For TiCoSb (half-Heusler), the pressure is varied until the density reaches 7.893 g/cm³ within 0.010 g/cm³, with each run calculated by PBEsol in the unnamed plane-wave code. The choice is limited to 0, 2, 4 and 6 GPa, because runs were possible only at these settings.

Starting at 0 GPa gives a value of 7.709 g/cm³.

Up to this point the value was too low. It is known that pressure raises the density, so the search moved to 2 GPa and obtained 7.804 g/cm³.

A straight line through the last two runs reaches the target at about 3.9 GPa. The nearest available setting is 4 GPa, which gives 7.897 g/cm³.

This meets the target within the tolerance, which ended the search.

The following table gives every run from this section in the order of calculation.

| pressure (GPa) | density (g/cm³) |
|---|---|
| 0 | 7.709 |
| 2 | 7.804 |
| 4 | 7.897 |